# Selecting from crystals that contain aluminium by band gap

Among 8 crystals that contain aluminium, we seek one whose band gap is 1.307 eV, to within 0.050 eV. Runs in VASP with PBE+SOC give the band gap candidate by candidate. A prior relaxation with PBE supplies the structures used here.

The mean atomic mass of each candidate, known beforehand, appears below.

| candidate | mean atomic mass (u) |
|---|---|
| YAl3Ga2N6 (P3m1) | 32.78 |
| Al8Sb3As5 (Cm) | 59.73 |
| LuAl2GaS6 (R3) | 49.10 |
| ScAl2GaS6 (R3) | 36.10 |
| Al3Ga2InN6 (P3m1) | 34.94 |
| Al5CuW2 (P4/mmm) | 70.77 |
| Al2AsP (R3m) | 39.96 |
| Al2GaInS6 (R3) | 43.09 |

In crystals that contain aluminium, a higher mean atomic mass usually comes with a smaller band gap, according to earlier results. The search relies on this.

The search begins with Al8Sb3As5, whose band gap is 0.529 eV. The value is too low. Next comes Al2GaInS6, with a lower mean atomic mass of 43.09 u, and it gives 1.279 eV. This crystal meets the target of 1.307 eV. The search ends after two runs.